At which pressure does the density of Ti2SnPbO6 (P4/mmm) come to 7.082 g/cm³, within 0.008 g/cm³? We determine this with MACE-MPA-0 in MACE. Calculations are possible at 0, 1.5, 3 and 4.5 GPa and at no intermediate or further settings.

The first run, at 0 GPa, gives 6.919 g/cm³.
So far the result is too low, and pressure raises the density. The search therefore continues with 1.5 GPa and obtains 6.975 g/cm³.
A straight line through the two latest results crosses the target near 4.4 GPa. We therefore calculate at 4.5 GPa, the nearest setting, and get 7.081 g/cm³.
The value falls within the tolerance, and the search concludes here.